Problem: at which pressure does the change in volume per atom of TiB2 (P6/mmm) reach -4.26 %, within 0.20 %? Calculations with PBE in VASP answer this. The set of settings for which results can be obtained is limited to 4, 8, 12 and 16 GPa.

First run: 16 GPa, result -5.56 %. The first run lies at a limit of the range, and its result is too low. Only one direction is left. The run at 12 GPa gives -4.31 %. The result lies within the tolerance, and the search stops here, after two runs.